The goal is a density of 7.292 g/cm³ for Hg2SeS (P3m1), within 0.010 g/cm³. We look for the biaxial strain in the (0001) plane that gives it. The runs use PBE in SIESTA. The catch is that runs exist for 0, +1, +2 and +3 % and for nothing in between.

At +2 %, the first run gives 7.227 g/cm³. Right now we are too low. From physics, stretching a crystal usually lowers its density. So the next run should use +1 %. That run gives 7.297 g/cm³. This is close enough to 7.292 g/cm³. We are done, after two runs.